Which biaxial strain in the (100) plane puts the mean nearest-neighbour distance of Zn5CdSe3S3 (Cm) at 2.3550 Å, within 0.0020 Å? Calculations with LDA in VASP settle it. Runs are only available at -1.5, 0, +1.5 and +3 %.

The first run, at +1.5 %, gives 2.3662 Å.

The value is too high, and since stretching a crystal usually moves its atoms apart, the next run uses 0 %. It gives 2.3562 Å. That is within the tolerance, so the search stops here.